At which strain along [001] under uniaxial stress does Ag3Pd (I4/mmm) attain a maximum zone-centre phonon frequency without LO shift of 170.2 cm⁻¹, within a tolerance of 0.5 cm⁻¹? Calculations with PET-OMat-S in UPET are used to answer this. The set of admissible settings is restricted to -1.5, 0, +1.5 and +3 %.

The first run, at -1.5 %, gives 176.0 cm⁻¹. At the extreme setting used first, the computed value is too high. The remaining settings lie on a single side, and 0 % is taken next. It gives 173.2 cm⁻¹. From the last two points, a linear estimate puts the target at roughly +1.6 %. Using +1.5 %, the nearest available setting, the calculation gives 170.1 cm⁻¹. As this lies within the tolerance, the search terminates here.